Among 13 crystals that contain phosphorus, we look for one whose shear modulus is 51.47 GPa, allowing 4.00 GPa. Each candidate's shear modulus is calculated in turn using PET-OMAD-S in UPET.

For reference, the table lists the formation energy of each candidate, taken from earlier calculations.

```
candidate       structure  formation energy (eV/atom)
In7SbAs5P             R3m                       -0.17
In4SbAsP2           P-42m                       -0.14
Al2Ga2Sb3P           Amm2                       -0.16
LiZnPTeSe3             P1                       -0.41
Al3AsP2             I-4m2                       -0.52
Ir2P         antifluorite                       -0.45
AlGaIn4P6              Cm                       -0.28
Cd4Ge4As3P5            Cm                        0.04
K4Ag2AsP             Amm2                       -0.35
TaNb2P3            I4/mmm                       -0.65
AlBPN                 R3m                       -0.81
B2PN               Pmn2_1                       -0.43
Li4Zn4AsP3          P-43m                       -0.54
```

Within crystals that contain phosphorus, those with a higher formation energy have in earlier results mostly shown a lower shear modulus, so the formation energy serves as a guide when choosing among the candidates. Beginning with Al3AsP2, we find a shear modulus of 40.13 GPa. That is too low, so the next candidate should have a lower formation energy: Li4Zn4AsP3, with -0.54 eV/atom, which gives 49.86 GPa. This is the crystal we were looking for, so the search ends here after two runs.